What pressure gives NiSi2 (fluorite) the mean nearest-neighbour distance we want?

The aim is to find the pressure that gives NiSi2 (fluorite) a mean nearest-neighbour distance of 2.3202 Å, within 0.0020 Å. This is worked out with a series of calculations using PBE in CP2K 2026.2. Only 0, 2, 4, 6 and 8 GPa are available as settings for the runs.

We start at 0 GPa and get 2.3591 Å. Physics gives a clear hint here, since pressure usually brings the atoms closer together. As the value so far is too high, the next step is 4 GPa, which yields 2.3381 Å. The last two runs, joined by a straight line, reach the target at roughly 7.4 GPa. So the next run is at 8 GPa, the nearest setting available, giving 2.3198 Å. At 8 GPa the value is 2.3198 Å, close enough to 2.3202 Å. The search took three runs.